# Crystals that contain oxygen: selection by bulk modulus

Which of 12 crystals that contain oxygen has a bulk modulus of 183 GPa, within 6 GPa? To answer this, the bulk modulus is computed with BEEF-vdW, using VASP 6.6.1, for one candidate at a time.

Earlier calculations give the formation energy of each candidate, as listed in the following table.

```
candidate                  formation energy (eV/atom)
Sr2SiO4 (I4/mmm)                              -2.8596
Sr2Sb2S3O2 (C2/m)                             -1.6407
Y3InO (Pm-3m)                                 -1.4408
Sr2PbO4 (I4/mmm)                              -2.0610
Y3ScO (Pm-3m)                                 -1.1398
Y2Sc2O (P4/mmm)                               -1.1615
Y3GaO (Pm-3m)                                 -1.4314
YGaO3 (cubic perovskite)                      -2.4790
BaBiAsO6 (P312)                               -1.5922
NbAlPb2O6 (Fm-3m)                             -2.2164
Ba3InO (Pm-3m)                                -1.2891
LuGaO3 (cubic perovskite)                     -2.3388
```

Among crystals that contain oxygen, a higher formation energy has mostly gone with a lower bulk modulus in earlier results, and the search makes use of this.

The first calculation is made for Y3GaO and yields 84 GPa.

Because the last result is too low, the search moves to a crystal with a lower formation energy, namely YGaO3 (-2.4790 eV/atom). The result is 182 GPa.

For YGaO3, the result of 182 GPa agrees with 183 GPa within the tolerance, completing the search after two runs.